Finding the pressure that gives CdH6C2 (P2_1/c) a chosen maximum zone-centre phonon frequency without LO shift

This search concerns CdH6C2 (P2_1/c). We want its maximum zone-centre phonon frequency without LO shift to come to 3213.6 cm⁻¹, within 4.0 cm⁻¹, by choosing the pressure. Each setting is calculated with r2SCAN+D3(BJ) in the unnamed code. The runs are limited to 0, 2, 4 and 6 GPa.

We begin with 0 GPa. This gives 3129.1 cm⁻¹. The first run sits at one end of the available settings. Its value is too low. Settings on one side remain to be tried. Next comes 4 GPa, with a result of 3193.2 cm⁻¹. A straight line through the last two runs reaches the target at about 5.3 GPa. The nearest available setting is 6 GPa. It gives 3215.3 cm⁻¹. The result agrees with 3213.6 cm⁻¹ within the tolerance. The search ends after three runs.